For In2HgTe4 (I-4), we look for the uniaxial strain along z that brings the width of the top valence band to 1.06 eV, to within 0.01 eV, using PBEsol calculations in the unnamed plane-wave code. Runs can be done only at 0, +0.75, +1.5, +2.25 and +3 %, and at no other settings.

We start at 0 %, which gives 1.12 eV. Run one used an extreme setting, and its value was too high. That leaves settings on one side only, and +1.5 % comes next, giving 1.06 eV. Close enough to 1.06 eV, so no further runs are needed.